Searching crystals of three elements for a target band gap

Which of the 10 crystals of three elements has a band gap of 6.3 eV, within 0.1 eV? To answer this, candidates were calculated one after another with vdW-DF in SIESTA. All calculations were carried out on structures relaxed beforehand with r2SCAN. The candidates and their known mean atomic masses are listed in the table below.

| candidate | mean atomic mass (u) |
|---|---|
| Li3PO4 (Pnma) | 14.5 |
| TaNb2N3 (P-3m1) | 68.1 |
| GaIn3P4 (Cm) | 67.3 |
| Rb3SiH7 (P4/mbm) | 26.5 |
| Pt2SiGe (Pmma) | 122.7 |
| Sc5GaN6 (C2/m) | 31.5 |
| Ga4Sb3As (Pmm2) | 89.9 |
| Ag3AsSe3 (R3c) | 90.8 |
| VNiO3 (Cmcm) | 31.5 |
| Y3NbO7 (Pnma) | 42.9 |

For crystals of three elements, previous calculations indicate that those with a higher mean atomic mass mostly have a smaller band gap, and the next candidate was chosen on this basis.

1. The first candidate, Y3NbO7, gave a band gap of 3.0 eV.
2. The result lies below the target. The next candidate, Li3PO4, has a lower mean atomic mass (14.5 u) and gave 6.3 eV.

This crystal thus satisfies the target of 6.3 eV and concludes the search.